A wanted minimum direct gap for HgS (P3_221): finding the right biaxial strain in the (11-20) plane

At which biaxial strain in the (11-20) plane does the minimum direct gap of HgS (P3_221) come to 1.61 eV, within 0.01 eV? This is found out here by a series of calculations with LDA, carried out in GPAW. For the relaxation of the crystal structures, which was done before these calculations, HSE06+D3 had been used. Calculations can be run only at the following settings: -1.5, -0.75, 0, +0.75 and +1.5 %.

To begin with, a calculation is made at +0.75 %. It gives 1.58 eV. Here the result lies too low. To find out which way to go, a second run is needed, and it is made at 0 %. A value of 1.55 eV is obtained. From the last two runs, a straight line gives about +1.50 % for the target. The closest available setting, +1.5 %, is chosen, and 1.61 eV is found. The difference from the target, 1.61 eV, is now within the tolerance, so the search can be ended.